Candidates are calculated one after another until one has a band gap of 2.324 eV, within 0.100 eV. The pool holds 10 crystals of space group I4_1/a. The method is PBE in Quantum ESPRESSO. Earlier calculations give the formation energy of each candidate. The table lists these values.

| candidate | formation energy (eV/atom) |
|---|---|
| TaBiO4 | -2.18 |
| ZrHfS4 | -1.34 |
| ZrHfSe4 | -1.07 |
| YVO4 | -3.01 |
| Li4PH | -0.54 |
| ZrHfO4 | -3.41 |
| SrWO4 | -2.67 |
| BiSbO4 | -1.23 |
| LaNbO4 | -3.17 |
| CaMoO4 | -2.56 |

For crystals of space group I4_1/a, the formation energy and the band gap tend to move in opposite directions. A higher formation energy usually means a smaller band gap. The search uses this pattern.

First, SrWO4 is calculated. It gives 4.393 eV. This is above the target. The next candidate should have a higher formation energy. The choice is BiSbO4 (-1.23 eV/atom), which gives 2.263 eV. This crystal is the one that was looked for.